The aim was to find, among 13 crystals that contain oxygen, a crystal whose mean nearest-neighbour distance is 1.92 Å to within 0.03 Å. Each candidate was calculated separately using revTPSS in VASP. The candidates and their known mean atomic masses are as follows.

| candidate | structure | mean atomic mass (u) |
|---|---|---|
| YGaIn2O6 | R3 | 48.43 |
| Yb4S3O | Pm-3m | 100.55 |
| LaAlO3 | cubic perovskite | 42.78 |
| Rb2Li2Br2O | I4/mmm | 51.52 |
| ScAlO3 | cubic perovskite | 23.99 |
| HfPbO3 | P4mm | 86.74 |
| TiGe2O6 | C222 | 32.12 |
| K2TaNbO6 | Fm-3m | 44.80 |
| ZrSi3O8 | C2/m | 25.29 |
| Na2NbBiO6 | Fm-3m | 44.39 |
| Ga3In3WO12 | R3 | 48.92 |
| CuScO2 | P6_3/mmc | 35.12 |
| Sc3Ga3WO12 | R3 | 37.89 |

The choice of the next candidate is guided by earlier results for crystals that contain oxygen, in which a higher mean atomic mass mostly coincided with a larger mean nearest-neighbour distance.

1. For the first candidate, Ga3In3WO12, the mean nearest-neighbour distance comes out as 1.96 Å.
2. Since the result is above the target, I chose a crystal with a lower mean atomic mass, namely K2TaNbO6 (44.80 u), which gave 2.17 Å.
3. The result for K2TaNbO6 moved away from the target, against the rule of thumb, so the mean atomic mass is evidently not all that counts. Since the result is above the target, I chose a crystal with a lower mean atomic mass, namely ZrSi3O8 (25.29 u), which gave 1.81 Å.
4. A linear estimate from the last two results points to a mean atomic mass near 31.25 u. The closest remaining candidate is TiGe2O6, at 32.12 u, which gives 1.75 Å.
5. The rule of thumb failed for TiGe2O6, whose result lies further from the target. Clearly the mean atomic mass is not the only influence. Since the result is below the target, I chose a crystal with a higher mean atomic mass, namely Na2NbBiO6 (44.39 u), which gave 2.18 Å.
6. Draw a straight line through the last two points. It reaches the target at a mean atomic mass of roughly 36.97 u. Sc3Ga3WO12, at 37.89 u, is the closest match left. It gives 1.94 Å.

This crystal is therefore the one that was sought.